**A target bulk modulus among crystals that contain carbon**

This search goes through 11 crystals that contain carbon one at a time, calculating the bulk modulus with MACE-MPA-0 in MACE 0.3.16, until one reaches 70.79 GPa within 10.00 GPa.

Previous calculations provide the formation energy for every candidate, listed below.

```
candidate	formation energy (eV/atom)
Al8Si3C3 (Cm)	0.07
GePb3C2 (Imm2)	1.08
Zr5NbC3N3 (P3m1)	-1.27
Zr4AlC3 (P6_3/mmc)	-0.80
TiTaMoC3 (P3m1)	-0.52
Nb2VCN2 (Immm)	-0.81
Si9SnC2 (P3)	0.20
TaNb2CN2 (P-6m2)	-0.73
Hf2Ti2NbC5 (Imm2)	-0.85
VMoSiC (P3m1)	-0.21
Ge7Sn2C3 (P3m1)	0.50
```

For crystals that contain carbon, earlier results show that a higher formation energy mostly goes with a lower bulk modulus. The choice of candidate follows this.

For TaNb2CN2, the first candidate, the bulk modulus is 326.89 GPa. Too high. A higher formation energy should help, so GePb3C2 (1.08 eV/atom) comes next, giving 59.92 GPa. Since the value falls short, we chose Ge7Sn2C3, with a lower formation energy of 0.50 eV/atom, and obtained 54.64 GPa. The rule of thumb fails for Ge7Sn2C3, whose result moved away from the target. Clearly the formation energy is not the whole story, and the search continues. Since the value falls short, we chose Si9SnC2, with a lower formation energy of 0.20 eV/atom, and obtained 66.99 GPa. This crystal matches the target of 70.79 GPa, and the search stops.